At which biaxial strain in the (0001) plane does the density of SiC (P3m1) reach 3.338 g/cm³, within 0.010 g/cm³? Calculations with Vashishta in LAMMPS 22 Jul 2025 answer this. Runs are possible only at -2.4, -1.2, 0, +1.2 and +2.4 %.

The first run is at +1.2 % and gives 3.180 g/cm³. So far the value is too low. It is known that stretching a crystal usually lowers its density. This points to 0 % as the next setting. The result is 3.231 g/cm³. Joined by a straight line, the last two runs reach the target at about -2.5 %. So the next run is at -2.4 %, the nearest setting available. It gives 3.338 g/cm³. This is within the tolerance of the target. The search ends with three runs in total.